**Search over biaxial strain in the (100) plane for the minimum direct gap of AgCNO (Cmcm)**

Sought: the biaxial strain in the (100) plane that gives AgCNO (Cmcm) a minimum direct gap of 11.407 eV ± 0.030 eV. Method: Hartree-Fock. Program: VASP 6.6.1. All structures had been relaxed with r2SCAN+D3(BJ) before these calculations. Calculations are available only at -2, -1, 0, +1 and +2 %.

Starting at -2 %, the value obtained is 11.541 eV. The value from the first run, taken at the outermost setting, was too high. This left one side of the range open, and -1 % was tried next, with the result 11.458 eV.

By a linear estimate from the two latest runs, the target lies at about -0.4 %. The run is made at 0 %, the nearest possible setting, and gives 11.326 eV. Between the adjacent settings -1 % and 0 % the result passes the target 11.407 eV, but neither value is within the tolerance. The nearest result belongs to -1 % and is 11.458 eV. Interpolating linearly, the target would be reached at about -0.6 %.